## Targeting a prescribed volume per atom of MgGePN (P3m1) via the strain along [11-20] under uniaxial stress

For MgGePN (P3m1), the strain along [11-20] under uniaxial stress required for a volume per atom of 16.30 Å³ within 0.01 Å³ is located by successive PET-OMAD-S+D3(BJ) runs in UPET. Calculations are available only at the following settings: -1, 0, +1 and +2 %.

Starting at 0 %, the calculation returns 16.22 Å³. It is known that stretching a crystal usually gives it more volume. As the value so far is too low, the search moves to +1 %, which gives 16.30 Å³. As this is within tolerance of the target value, no further runs are needed.